Among 12 crystals of space group R3m that contain sulfur, one with a band gap of 3.21 eV, within 0.10 eV, is sought. Candidates are calculated one at a time with r2SCAN+rVV10 in VASP. Geometries come from a prior relaxation with PBEsol. The mean atomic mass of each candidate is already known:

| candidate | mean atomic mass (u) |
|---|---|
| Mg5Se2S3 | 37.56 |
| Hg2TeS | 140.21 |
| Cd4HgS5 | 81.05 |
| MgZn2S3 | 41.87 |
| Cd5Se2S3 | 81.62 |
| GeSnTeS | 87.75 |
| Zn2TeS | 72.60 |
| ZnHgSeS | 94.25 |
| Cd2TeS | 96.12 |
| Cd3Hg4Se3S4 | 107.48 |
| SnPbTeS | 121.39 |
| Sn4TeSeS6 | 72.81 |

The choice rests on earlier results for crystals of space group R3m that contain sulfur, in which a higher mean atomic mass mostly comes with a smaller band gap.

Calculated first, Sn4TeSeS6 gives a band gap of 0.42 eV.

Too low, so the search moves to a lower mean atomic mass. Mg5Se2S3, at 37.56 u, gives 3.27 eV.

Its result matches the target of 3.21 eV within the tolerance, and the search stops after two runs.